At which biaxial strain in the (100) plane does ZrHf3Se2S6 (Cm) reach a density of 6.18 g/cm³, within 0.02 g/cm³? We determine this by PBE+D3(BJ) calculations with VASP. Keep in mind that calculations are possible at -2.4, -1.2, 0, +1.2 and +2.4 % and at no other settings.

We begin with −2.4 %, which yields 6.31 g/cm³. Known from physics: stretching a crystal usually lowers its density. With the current value too high, the search moves to −1.2 % and obtains 6.18 g/cm³. This lies within the tolerance around the target of 6.18 g/cm³, so the search ends after two runs.